# Which biaxial strain in the (100) plane brings Zr2HfTiSe8 (P2/m) to the wanted in-plane stress?

This report tracks a search: we vary the biaxial strain in the (100) plane for Zr2HfTiSe8 (P2/m) until its in-plane stress reaches 1.3 GPa within 0.1 GPa, calculating with r2SCAN+D3(BJ) in VASP. We restrict the search to -1, -0.5, +0.5 and +1 %, since the setup allows runs at these settings only.

We begin with a run at +0.5 %, which gives 0.7 GPa. The last run leaves the value too low. It is known that more stretching needs more tensile stress. Accordingly, the next run takes +1 %, giving 1.4 GPa. That meets the tolerance, and the search for 1.3 GPa ends here. If we interpolate between the runs, exactly 1.3 GPa falls at about +0.929 %.